# Adjusting strain along [001] under uniaxial stress to reach a given transverse strain in NiSi (Pnma)

This search finds the strain along [001] under uniaxial stress for which NiSi (Pnma) reaches a transverse strain of 0.3 %, with a tolerance of 0.1 %. Runs use PBE in VASP 6.6.1. Only the following settings are available for runs: -2, -1, +1 and +2 %.

At +2 %, the result is −0.7 %. The value is too low. Since a crystal that is stretched in one direction usually shrinks across it, the next run uses −1 %, which gives 0.3 %. This is close enough to 0.3 %. The search is complete.